We next determine the number of layers that gives MoTe2 (P6_3/mmc) an electron affinity of 4.04 eV, within 0.01 eV, through a series of LDA calculations in CP2K. Runs are available at 1, 2, 3 and 4 layers and at no other settings.

A first run at 4 layers returns 4.16 eV. Because the first run was already at a limit of the range and came out too high, the remaining choices all fall on one side. 3 layers was next in line and produced 4.12 eV.

The direction was right, but the step was too small. A run at 2 layers gives 4.04 eV. This is within the tolerance of the target value, so the search ends here after three runs.